Si2GeSn (Pmm2): volume per atom against biaxial strain in the (001) plane

We search for the biaxial strain in the (001) plane that brings the volume per atom of Si2GeSn (Pmm2) to 23.9 Å³. The tolerance is 0.1 Å³. All runs use LDA in GPAW. The runs are limited to 0, +1, +2 and +3 %.

We start at 0 %. The result is 23.4 Å³. The value so far is too low. We know that stretching a crystal usually gives it more volume. This points to +1 % as the next setting. It gives 23.6 Å³. That step helped, but not enough. We go on to +2 %. There the value is 23.9 Å³. The tolerance is met, so the search ends. It took three runs in total.